For SnSe (rock salt), we search for the share of Se replaced by S that brings the density to 5.678 g/cm³, accepting any result within 0.050 g/cm³. All runs use PET-MAD-S 1.6 in UPET. Runs are available at 0, 25, 50, 75 and 100 % and at no other settings.

The first run, at 25 %, gives 5.765 g/cm³. The value lies above the target. One point does not show the direction of change, so we try 50 % next and get 5.538 g/cm³. The search ends without a match. The target of 5.678 g/cm³ falls between the results of 25 % and 50 %, which are adjacent among the available settings, yet neither comes within the tolerance. Of the two, 25 % is closer, at 5.765 g/cm³, and linear interpolation puts the target near 35 %.